This section looks for the pressure that brings the density of states near the Fermi level of TaVS5 (Pm) to 0.44 states/eV per atom within 0.01 states/eV per atom. Each run is a PBEsol calculation in Quantum ESPRESSO 7.5. You can pick from 0, 1.5, 3 and 6 GPa, and no other settings are possible for the runs.

The first setting is 0 GPa, which gives 0.49 states/eV per atom. The first run used the setting at one end of the range, and its result was already too high. That leaves only the settings on one side, so the next run uses 1.5 GPa, which gives 0.47 states/eV per atom. Fitting a straight line to the last two points gives about 3.7 GPa. The closest setting we can use is 3 GPa, with a result of 0.44 states/eV per atom. This is within the tolerance of the target, so the search stops here.